Aim: find the pressure at which TaCr2WP4 (Amm2) has a lattice parameter a of 3.1274 Å, within 0.0030 Å, using r2SCAN in VASP. We can run at 0, 3, 6 and 9 GPa only.

The search starts at 0 GPa, which gives 3.1640 Å.

The value so far is too high. Since pressure usually shortens the lattice parameters, the next run uses 3 GPa, which gives 3.1460 Å.

Drawing a straight line through the last two results puts the target near 6.1 GPa. The closest available setting is 6 GPa, which gives 3.1291 Å.

This meets the target of 3.1274 Å within tolerance, and no further runs are needed.

The runs described above are listed below in the order they were made.

\begin{tabular}{lr}
\hline
pressure (GPa) & a (Å) \\
\hline
0 & 3.1640 \\
3 & 3.1460 \\
6 & 3.1291 \\
\hline
\end{tabular}